**Locating a wanted density of states near the Fermi level among crystals of space group P2/m that contain platinum**

Which of 8 crystals of space group P2/m that contain platinum has a density of states near the Fermi level of 0.510 states/eV per atom, within 0.040 states/eV per atom? The density of states near the Fermi level is calculated with PBEsol in Quantum ESPRESSO, one candidate at a time.

Values of the volume per atom for all candidates come from earlier calculations and are shown here.

| candidate | volume per atom (Å³) |
|---|---|
| FeCoNiPt | 12.0 |
| AgAuPt2 | 15.7 |
| Co5Pt | 11.3 |
| Ni2PdPt | 12.9 |
| PtSnSe4 | 23.7 |
| CoNi2Pt | 11.8 |
| PtSnS4 | 19.9 |
| PtSnTe4 | 27.5 |

Since earlier results for crystals of space group P2/m that contain platinum show that those with a larger volume per atom mostly have a lower density of states near the Fermi level, the volume per atom of each candidate offered a guide to where its density of states near the Fermi level would lie.

The first result is that of PtSnTe4: 0.376 states/eV per atom. The result lies below the target. The next candidate therefore has a smaller volume per atom: PtSnSe4, at 23.7 Å³, which gives 0.374 states/eV per atom. Contrary to the rule of thumb, PtSnSe4 lies further from the target, which shows that the volume per atom alone does not decide the result. The search goes on. With the value too low, a candidate with a smaller volume per atom follows. PtSnS4, whose volume per atom is 19.9 Å³, gives 0.118 states/eV per atom. Against the rule of thumb, PtSnS4 took the result further from the target. The volume per atom is therefore not all that matters, and the search proceeds. With the value too low, a candidate with a smaller volume per atom follows. AgAuPt2, whose volume per atom is 15.7 Å³, gives 0.487 states/eV per atom. The crystal therefore meets the condition, and no further candidates need to be checked.